**The degree of spin polarisation near the Fermi level of crystals of three elements and the search for a target value**

Which of 12 crystals of three elements has a degree of spin polarisation near the Fermi level of 21.7 %, within 3.0 %? The degree of spin polarisation near the Fermi level is calculated with r2SCAN in GPAW, one candidate at a time. Already available for each candidate is its mean atomic mass, as follows.

```
candidate	structure	mean atomic mass (u)
NbCo2Ni	P4/mmm	67.37
TiAlO3	R3c	24.57
Hf4CrN5	I4/m	83.60
BaCuO2	Pmma	58.22
AlCoCu	half-Heusler	49.82
MnGaPd2	Heusler	84.38
CeZnCu	Imm2	89.68
YInCo2	Pmma	80.40
MnHO2	Cmcm	21.99
TiCuMo	half-Heusler	69.12
Tl2MoCl6	Fm-3m	79.71
HfCrN2	P-3m1	64.62
```

The choice rests on earlier results for crystals of three elements, in which a higher mean atomic mass mostly comes with a lower degree of spin polarisation near the Fermi level.

The first calculation, for TiAlO3, gives 100.0 %. Too high, so the search moves to a higher mean atomic mass. Tl2MoCl6, at 79.71 u, gives 100.0 %. The result is too high. Next is MnGaPd2, whose mean atomic mass is higher at 84.38 u, and it gives 17.5 %. By a straight line through the last two results, the target lies at a mean atomic mass of roughly 84.14 u. Next is Hf4CrN5 (83.60 u), with a result of 19.7 %. This crystal meets the target within the tolerance, which ends the search.